Target: a lattice parameter a of 3.791 Å ± 0.004 Å for ZrSe2 (CdI2 type), by adjusting the pressure. Calculations: r2SCAN+rVV10, VASP. Settings available for runs: 0, 1.5, 3 and 4.5 GPa. Intermediate values are not covered.

The first run, at 1.5 GPa, gives 3.763 Å. Pressure usually shortens the lattice parameters. With the value so far too low, the search continues at 0 GPa, which yields 3.792 Å.

This is within the tolerance, so the search ends. An interpolation between the runs puts the exact value of 3.791 Å at about 0.05 GPa.